Here we search for the share of Bi replaced by As that gives Bi4Te3 (C2/m) a volume per atom of 25.17 Å³, with a tolerance of 0.40 Å³, by running PBEsol calculations in VASP. Runs are available at 0, 37.5, 62.5, 75 and 100 % and at no other settings.

Starting at 0 %, the calculation returns 33.79 Å³. The value from the first run, made at the end of the range, is too high. The remaining settings all lie on one side, so 62.5 % comes next. It yields 28.29 Å³. From a linear estimate through the last two runs we get about 98 %, so we run at the nearest available setting, 100 %. It gives 24.95 Å³. This is within the tolerance of the target, so the search ends here after three runs.